## Matching a wanted elastic constant C33 among crystals that contain hafnium

Which of 8 crystals that contain hafnium has an elastic constant C33 of 113 GPa, within 10 GPa? We calculate the elastic constant C33 for one candidate at a time, with PET-OMat-S in UPET.

Earlier calculations give the formation energy of each candidate. The table lists them.

```
candidate   structure  formation energy (eV/atom)
Hf2WMo2C5        R-3m                      -0.328
HfSiGe2          P3m1                       0.315
HfGe5Pb4          I-4                       0.320
HfSi5N8          R-3m                      -0.918
HfTiV2C2N2     P4/mmm                      -0.966
ZrHfNi6         P-6m2                      -0.495
HfTiC             R3m                      -0.660
HfTi3CN3          R3m                      -1.564
```

Among crystals that contain hafnium, a higher formation energy mostly goes with a lower elastic constant C33, according to earlier results. The search uses this to pick the next candidate. The search begins with HfSi5N8. The calculation gives 477 GPa. Too high. HfSiGe2 has a higher formation energy, namely 0.315 eV/atom, so it comes next. It gives 145 GPa. To bring the value down, we need a higher formation energy. HfGe5Pb4 has 0.320 eV/atom and gives 50 GPa. The search has not found the crystal it was after. Its formation energy should be between 0.315 eV/atom and 0.320 eV/atom, judging by the results so far and by the rule that steered the search. None of the candidates not yet tried lies there. The nearest result was for HfSiGe2, at 145 GPa.